This report covers a search among 10 germanium-doped crystals for a maximum gap near the Fermi level of 0.5 eV within 0.1 eV. Each candidate is calculated separately with PBE in GPAW.

The candidates and their distances to the site's neighbours, as obtained in earlier calculations, are listed here.

| candidate | crystal structure | defect | mean distance to neighbours (Å) |
|---|---|---|---|
| AlGaSbAs | R3m | Ge-doped, +2% biaxial strain in the (0001) plane, cell of 28 atoms | 2.5295 |
| KAs4ClO6 | P6/mmm | Ge-doped, cell of 36 atoms | 1.8557 |
| Na3BP2 | P2_1/c | Ge-doped, cell of 24 atoms | 1.9628 |
| Al2AsP | P3m1 | Ge-doped, +1.2% biaxial strain in the (0001) plane, cell of 36 atoms | 2.4768 |
| Al5GaAs6 | Cm | Ge-doped, cell of 36 atoms | 2.4676 |
| Al4C3 | C2/m | Ge-doped, +1.2% biaxial strain in the (11-20) plane, cell of 28 atoms | 2.0310 |
| Zr2Fe2AsI | R3m | Ge-doped, cell of 24 atoms | 2.7821 |
| BP | wurtzite | Ge-doped, cell of 36 atoms | 2.0703 |
| GaAlAs2 | R3m | Ge-doped, cell of 28 atoms | 2.4684 |
| BN | – | Ge-doped, sheet, cell of 32 atoms | 1.8373 |

Among germanium-doped crystals, a larger distance to the site's neighbours has mostly gone with a smaller maximum gap near the Fermi level in earlier results, and the search uses this to choose the next candidate.

The first candidate is Ge-doped Al5GaAs6. Its maximum gap near the Fermi level comes out as 0.9 eV.

Too high. Moving to a larger distance to the site's neighbours, Ge-doped Zr2Fe2AsI (2.7821 Å) is calculated and yields 0.6 eV.

The search ends here with this crystal. Total: two runs.